Search over strain along [0001] under uniaxial stress for the mean nearest-neighbour distance of Al2GaInP4 (R3m)

At which strain along [0001] under uniaxial stress does Al2GaInP4 (R3m) have a mean nearest-neighbour distance of 2.3725 Å? Tolerance 0.0010 Å. Runs use PBEsol in VASP. We can compute at -1.5, -0.75, 0, +0.75 and +1.5 % and at no other settings.

At 0 % the value is 2.3790 Å. Value too high at this point. Stretching a crystal usually moves its atoms apart, so we try -1.5 % next. The run gives 2.3654 Å.

A line through the last two points hits the target near -0.72 %. Closest option is -0.75 %. Got 2.3720 Å. Target met. -0.75 % gives 2.3720 Å. Total: three runs.